### Locating a chosen volume per atom among crystals of space group P3m1 that contain phosphorus

This section searches 14 crystals of space group P3m1 that contain phosphorus for a crystal with a volume per atom of 31.470 Å³, to within 0.700 Å³. Each candidate in turn is calculated in SevenNet with SevenNet-0. The following table gives the mean atomic mass, known already, for all candidates.

| candidate | mean atomic mass (u) |
|---|---|
| Al4As3P | 45.5 |
| Al2GaBP4 | 32.3 |
| Ga3AsP2 | 57.7 |
| Ga3P2N | 47.5 |
| In3SbP2 | 88.0 |
| AlB2SbP2 | 38.7 |
| In2SbP | 95.6 |
| B2SbP | 43.6 |
| B2PN | 16.7 |
| CoNiAsP | 55.9 |
| AlGa3In2P6 | 54.3 |
| In6AsP5 | 76.6 |
| In3P2N | 70.1 |
| Na3Li3P2 | 19.0 |

For crystals of space group P3m1 that contain phosphorus, earlier results link a higher mean atomic mass to a larger volume per atom in most cases. The choice of the next candidate follows this rule.

Calculated first, Al4As3P has a volume per atom of 22.851 Å³. With the last value too low, In6AsP5 is taken next, as its mean atomic mass (76.6 u) is higher. The calculation yields 26.824 Å³. Being too low, the value points to a higher mean atomic mass. Accordingly, In2SbP (95.6 u) is calculated next, giving 31.406 Å³. With this result inside the tolerance, the search among the crystals stops here.